Adjusting biaxial strain in the (0001) plane to reach a chosen strain normal to the plane in AlGa2N3 (P3m1)

Calculations with PBEsol in VASP 6.6.1 were used to find the biaxial strain in the (0001) plane that brought the strain normal to the plane of AlGa2N3 (P3m1) to 0.8 %, within 0.1 %. Runs were possible only at -1.5, -0.75, +0.75 and +1.5 %.

The series began at -0.75 %, with a result of 0.4 %.

The value so far was too low. Since a crystal that is stretched in a plane usually gets thinner across it, the next run used -1.5 %, on the side this pointed to, and gave 0.8 %.

This result was close enough to the target of 0.8 %, within the tolerance, and the search was finished.